The 9 films with (100) faces that contain antimony considered here are calculated one at a time with PBEsol in the unnamed code, until one gives a work function of 4.232 eV within 0.050 eV.

Earlier calculations give the mean nearest-neighbour distance of every candidate, as set out in the following table.

```
candidate	crystal structure	film	mean nearest-neighbour distance (Å)
AuSn2Sb2(100)	Aea2	9.9 Å	2.7446
Zr2Sb(100)	I4/mmm	10.2 Å	2.8906
GaInNi2Pd2Sb2(100)	–	7 Å, Ga at the surface	2.4840
InNiPdSb(100)	Pmn2_1	5.5 Å	2.5297
InAu3Sb2(100)	I4/mmm	7.9 Å	2.7642
YScSb(100)	P4/nmm	4.3 Å	2.9862
AlSb(100)	Cmcm	10.9 Å	2.7393
CoSbS(100)	Pmn2_1	9.0 Å	2.2315
K5Ba2Sb3(100)	–	9 Å, K at the surface	3.4893
```

For films with (100) faces that contain antimony, earlier calculations indicate that the work function is mostly smaller where the mean nearest-neighbour distance is larger. The selection of candidates follows this trend.

1. Starting with CoSbS(100), one obtains 4.836 eV.
2. The result exceeds the target. The next candidate is therefore InNiPdSb(100), whose mean nearest-neighbour distance is larger at 2.5297 Å, and it yields 4.273 eV.

That result is within the tolerance, and this crystal is therefore the one sought.